### Finding the biaxial strain in the (0001) plane at which Zn2TeS (R3m) reaches a set volume per atom

Target for Zn2TeS (R3m): a volume per atom of 24.02 Å³, within 0.05 Å³. I vary the biaxial strain in the (0001) plane and calculate each setting with PET-OMAD-S in UPET 0.3.1. Runs are possible at -1.6, -0.8, 0, +0.8 and +1.6 % only, so I have to work with those points.

First run at 0 %: 23.49 Å³. Stretching a crystal usually gives it more volume. With the current value too low, that points me to +1.6 %, and the run there gives 24.01 Å³. That is within the tolerance, so I stop here after two runs.